Which of 12 films with (110) faces has an electron affinity of 3.367 eV, within 0.080 eV? To find out, the electron affinity is calculated for one candidate at a time with HSE06 in VASP. It should be kept in mind that the geometries come from a prior relaxation with PBEsol. The band gap of every candidate is already known from earlier calculations, as the following table shows.

\begin{tabular}{lrrr}
\hline
candidate & crystal structure & film & band gap (eV) \\
\hline
Al3Sb2P(110) & Cmc2\_1 & 12.5 Å & 1.87 \\
MgF2(110) & – & 10 Å, F at the surface & 8.02 \\
GaAs(110) & zinc blende & 22.0 Å & 1.49 \\
CdCN2(110) & I-42d & 3.4 Å & 3.70 \\
KNaLi2Te2(110) & Pmma & 4.6 Å & 2.81 \\
HgS(110) & zinc blende & 18.7 Å & 0.98 \\
AgCl(110) & rock salt & 15.4 Å & 2.44 \\
CaTe(110) & rock salt & 15.6 Å & 2.13 \\
SrCaPBr(110) & – & 9 Å, Ca at the surface & 1.32 \\
ZnSe(110) & zinc blende & 6.0 Å & 2.90 \\
NaI(110) & rock salt & 9.1 Å & 4.28 \\
AlN(110) & zinc blende & 7.7 Å & 3.55 \\
\hline
\end{tabular}

Earlier results for films with (110) faces show that those with a larger band gap mostly have a smaller electron affinity. This trend guides the choice of which candidate to try next.

The first candidate is AgCl(110), and its electron affinity comes out as 4.054 eV.

Being above the target, the result points toward a larger band gap, so we calculate CdCN2(110) (3.70 eV) and find 2.419 eV.

From the last two points, a straight line reaches the target at a band gap of about 2.97 eV. We therefore calculate ZnSe(110), whose band gap of 2.90 eV is closest, and obtain 3.386 eV.

Because this result meets the target of 3.367 eV within the tolerance, this crystal is the one the search was after.